Searching crystals that contain aluminium for a crystal with a wanted minimum direct gap

Which of 8 crystals that contain aluminium has a minimum direct gap of 3.89 eV, within 0.10 eV? We calculate the minimum direct gap one candidate at a time with PBE in VASP 6.6.1. For each candidate, the volume per atom is already known from earlier calculations:

| candidate | structure | volume per atom (Å³) |
|---|---|---|
| Al2CS | P3m1 | 15.738 |
| AlB4N5 | R3m | 6.853 |
| AlGa5In2N8 | P3m1 | 12.655 |
| Al2BN3 | Immm | 7.525 |
| Al4GaBN6 | P3m1 | 10.097 |
| Al2AsP | P2_13 | 20.301 |
| Al2GaIn2N5 | Cm | 12.813 |
| Al7Te10 | R32 | 33.965 |

Since earlier results for crystals that contain aluminium mostly pair a larger volume per atom with a smaller minimum direct gap, we choose candidates accordingly.

1. The first result, for Al2AsP, is 0.70 eV.
2. The result is below the target. Next is AlB4N5, with a smaller volume per atom of 6.853 Å³, giving 3.94 eV.

With this result the crystal meets the target of 3.89 eV, and we stop after two runs.